The question here is at which biaxial strain in its plane the band gap of GeSe (single layer) reaches 0.697 eV, within 0.020 eV, and we answer it with PBEsol calculations in GPAW. Now, runs can be done at -1, 0, +1 and +2 %, but not at any other setting.

Our opening run at 0 % yields 0.853 eV. Too high, but one run alone doesn't show the direction, so we try +1 % next and get 0.940 eV. Drawing a straight line through the last two points puts the target near -1.8 %, so we go to -1 %, the closest available setting, and get 0.706 eV. That is close enough, and with three runs made the search is finished.